Biaxial strain in the (0001) plane and the mean nearest-neighbour distance of AlInO3 (R3m)

At which biaxial strain in the (0001) plane does the mean nearest-neighbour distance of AlInO3 (R3m) reach 1.9414 Å, within 0.0004 Å? Calculations with rev-vdW-DF2 in VASP answer this. Only the settings -1.5, -1, -0.5 and 0 % are available for runs.

We start at -0.5 %. The result is 1.9446 Å. The current result is too high. Because stretching a crystal usually moves its atoms apart, the search turned to -1.5 %, which gave 1.9386 Å. A linear estimate from the last two runs points to about -1.03 %. We run the closest setting, -1 %, and get 1.9417 Å. This matches the target within the tolerance, so the search ends after three runs.